The task is to find the biaxial strain in the (001) plane that brings the mean nearest-neighbour distance of ZnCd4Te5 (Cm) to 2.735 Å, within 0.001 Å. Each run is a PBEsol calculation in VASP 6.6.1. Only the settings -1.5, -1, -0.5 and 0 % are open to us.

The first run, at 0 %, gives 2.739 Å. So far the value is too high. We know that stretching a crystal usually moves its atoms apart. The search therefore moves to -1 %. The result is 2.731 Å. The last two runs define a straight line. That line hits the target at roughly -0.50 %. The run at -0.5 %, the nearest setting, gives 2.735 Å. The result is close enough to 2.735 Å. The search is complete after three runs.